AlBSb2 (P-4m2): finding the share of Sb replaced by P that gives the wanted mean nearest-neighbour distance

The question here is which share of Sb replaced by P gives AlBSb2 (P-4m2) a mean nearest-neighbour distance of 2.2299 Å, within 0.0100 Å. I calculated it with MACE-MPA-0 in MACE 0.3.16. Runs are possible at 0, 25, 50, 75 and 100 % and at no other settings.

First run: 100 %, result 2.1113 Å. The next run uses 75 % and gives 2.1455 Å. I chose it because the first run, made at the extreme setting, gave a result that was too low, so only settings on one side were left.

From a linear estimate over the last two runs, the target should be near 13 %. The nearest setting I can use is 25 %: 2.2321 Å. This meets the target of 2.2299 Å within the tolerance, and I stopped after three runs.